### Searching crystals that contain arsenic for a crystal with a chosen band gap

The task is to pick out, among 13 crystals that contain arsenic, one with a band gap of 1.6 eV, within 0.1 eV. Each candidate is calculated in turn with LDA in GPAW 26.7.0. The structures themselves were not optimized in this step but had already been relaxed with PBEsol. The following table gives the known mean atomic mass for every candidate.

| candidate | mean atomic mass (u) |
|---|---|
| Ga2AsP (P-4m2) | 61.3 |
| GaIn3AsP3 (Pmm2) | 72.8 |
| BeSnAs2 (I-42d) | 69.4 |
| RbMg4ScAs4 (P2/m) | 52.7 |
| Al4As3P (P6_3mc) | 45.5 |
| GaAl3As4 (Cc) | 56.3 |
| Ga3As2P (Pmm2) | 65.0 |
| Zn3BiAs2P (P-6m2) | 83.7 |
| Ga3Sb2As (I-4m2) | 87.9 |
| Tl3AsSe2S (Cm) | 125.4 |
| Cs2ScAsSe (P-6m2) | 92.9 |
| BaPd2As2 (P4/mmm) | 100.0 |
| RuAs2 (Pnnm) | 83.6 |

For crystals that contain arsenic, previous calculations show that those with a higher mean atomic mass usually have a smaller band gap, and the search makes use of this trend.

The search starts with Zn3BiAs2P, which gives 0.0 eV.

Being too low, the result points towards a lower mean atomic mass, so RbMg4ScAs4 is tried next. Its mean atomic mass is 52.7 u, and it yields 0.3 eV.

That is too low, so the next candidate should have a lower mean atomic mass: Al4As3P, with 45.5 u. It gives 1.6 eV.

Al4As3P delivers 1.6 eV, within range of 1.6 eV, which brings the search to an end.